At what pressure does the mean nearest-neighbour distance of BaZrCl2O2 (P4mm) reach 2.43 Å, to within 0.01 Å? We answer this with PBEsol calculations in VASP. Since calculations could be done at 0, 4, 8 and 16 GPa only, the question must be answered among these values.

Starting at 16 GPa, we find 2.38 Å. The value so far is too low. Since pressure usually brings the atoms closer together, the next setting to try is 8 GPa, which gives 2.44 Å. That is close enough to 2.43 Å, and the search stops after two runs.